This search looks for the biaxial strain in the (001) plane at which the mean nearest-neighbour distance of CoNiPd2Ge4 (Pm) comes to 2.4010 Å, within 0.0005 Å, using PBE in VASP. Only the settings -1.5, -1, -0.5 and 0 % are available for runs.

Starting at 0 %, the calculation gives 2.4107 Å. Because stretching a crystal usually moves its atoms apart, a result that is too high points to -1 % as the next setting. That run gives 2.4044 Å.

The last two runs, joined by a straight line, point to roughly -1.54 %. At -1.5 %, the nearest available setting, the result is 2.4013 Å. The result matches the target of 2.4010 Å within the tolerance, and the search stops after three runs.